For GaAl3N4 (Pm-3m), the biaxial strain in the (001) plane is sought at which the band gap equals 1.30 eV within 0.01 eV. All runs use PBE in CP2K. Of all possible settings, only 0, +0.75, +1.5 and +2.25 % are covered by calculations.

A first calculation at 0 % returns 1.59 eV.
Too high a value at the very first setting, which lies at one end of the range, leaves settings on one side only. Of these, +0.75 % is tried next and gives 1.48 eV.
The last two runs, joined by a straight line, point to roughly +1.98 %. +2.25 % is the closest setting available and yields 1.30 eV.
That result meets the target of 1.30 eV within the tolerance, so no further runs are needed.